Target: a lattice parameter a of 2.6342 Å for AlB3As2N6 (P3m1), within 0.0006 Å. The pressure is varied, and each run is calculated with r2SCAN+D3(BJ) in VASP. Results can be obtained for 0, 1, 2 and 4 GPa, but not for intermediate or other settings.

The first run, at 0 GPa, gives 2.6465 Å. As the value is too high and pressure usually shortens the lattice parameters, the next run uses 1 GPa. The result is 2.6434 Å.

Fitting a straight line to the last two runs puts the target near 4.0 GPa. At 4 GPa, the nearest available setting, the result is 2.6343 Å. The result meets the target of 2.6342 Å within tolerance, so the search stops here, after three runs.